Picking out one of the films that contain aluminium by its surface energy

The question is which of 12 films that contain aluminium reaches a surface energy of 0.994 J/m², give or take 0.030 J/m². Each candidate gets its own EAM calculation in LAMMPS.

Here is the mean nearest-neighbour distance of each candidate, from earlier calculations:

| candidate | crystal structure | film | mean nearest-neighbour distance (Å) |
|---|---|---|---|
| AlAg(001) | I4_1/amd | 12.5 Å | 2.819 |
| MgAl(11-20) | R-3m | 9.1 Å | 2.792 |
| Al5Ni(001) | P2/m | 6.5 Å | 2.620 |
| Al2CoNi2(010) | Imm2 | 5.3 Å | 2.452 |
| TiAl4Cu(010) | Amm2 | 7.9 Å | 2.748 |
| Al2CuAg2(010) | Immm | 3.9 Å | 2.723 |
| Al3Cu4(11-20) | R-3m | 4.0 Å | 2.523 |
| Al4Ni3(001) | C2/m | 9.0 Å | 2.391 |
| Al3CuPt(11-20) | P3m1 | 4.2 Å | 2.593 |
| Al2Cu(101) | I4/mcm | 3.7 Å | 2.531 |
| Al7Cu(11-20) | R-3m | 7.1 Å | 2.723 |
| Al7Co(010) | C2/m | 4.3 Å | 2.609 |

Here's a helpful pattern: among films that contain aluminium, the mean nearest-neighbour distance and the surface energy tend to move in opposite directions. A larger mean nearest-neighbour distance mostly means a lower surface energy.

First up is Al2Cu(101): 1.305 J/m².

Since the result is above the target, we pick Al5Ni(001) with its larger mean nearest-neighbour distance of 2.620 Å. That gives 1.018 J/m².

This crystal fits, and the search ends after two runs.